**Screening films that contain tellurium for a specified ionisation energy**

For 9 films that contain tellurium, the aim was to find one with an ionisation energy of 4.72 eV, within 0.04 eV. The ionisation energy was obtained one candidate at a time, with optB88-vdW in SIESTA. Before these calculations, the structures were relaxed with PBEsol. The table below gives the band gap for each candidate, as obtained in earlier calculations.

```
candidate,crystal structure,film,band gap (eV)
Zn4CdTe2Se3(11-20),R3m,8.3 Å,1.87
MgCdTe2(110),I-42d,4.6 Å,2.61
LiBiTeSe(100),Pmn2_1,4.5 Å,1.24
TlBiTeSe(11-20),R3m,8.7 Å,0.91
MgZnHg3Te5(100),Imm2,4.5 Å,1.83
Sc2GeTe2Se2(100),Imm2,8.4 Å,0.49
GeTe(11-20),R3m,10.4 Å,0.58
Bi3SbTe5Se(010),Cm,4.3 Å,1.19
Sn2TeS(11-20),R-3m,8.5 Å,0.70
```

Among films that contain tellurium, earlier results indicate that the ionisation energy is mostly higher where the band gap is larger. This served as a guide in the search.

First, MgCdTe2(110) was calculated, with a result of 5.77 eV.

Too high a result was obtained, and the next candidate, TlBiTeSe(11-20), was picked for its smaller band gap of 0.91 eV. Its result is 4.72 eV.

The tolerance is met, so this is the crystal that was being looked for.